# Finding the biaxial strain in its plane at which LuYCl6 (single layer) reaches a given maximum zone-centre phonon frequency without LO shift

I looked for the biaxial strain in its plane at which the maximum zone-centre phonon frequency without LO shift of LuYCl6 (single layer) comes to 273 cm⁻¹, within 1 cm⁻¹, using PET-OMat-S in UPET 0.3.1. Runs are possible only at 0, +0.75, +1.5 and +3 %.

The first run, at 0 %, gives 280 cm⁻¹. With the first run at the limit of the range giving a value that was too high, every remaining setting lies on one side of it. Next in line was +0.75 %, which gave 277 cm⁻¹. The linear estimate from the last two runs is about +1.75 %. The closest setting available is +1.5 %, giving 273 cm⁻¹. That is close enough to 273 cm⁻¹, so no further runs are needed.